# Ti2V2AlN3 (P6_3mc): density against pressure

Question: at which pressure does the density of Ti2V2AlN3 (P6_3mc) reach 5.382 g/cm³, within 0.010 g/cm³? We answer this with PET-OMAD-S calculations in UPET. The list of possible settings is fixed: 0, 4, 8 and 12 GPa. Runs at other settings are not possible.

At 0 GPa, the first calculation gives 5.284 g/cm³. So far the result is too low. From physics, pressure raises the density. The next setting is chosen on the side this points to. 8 GPa gives 5.480 g/cm³. A straight line through the last two points hits the target near 4.0 GPa. Running at 4 GPa, the closest setting, gives 5.386 g/cm³. This value is close enough to the target of 5.382 g/cm³. The search took three runs.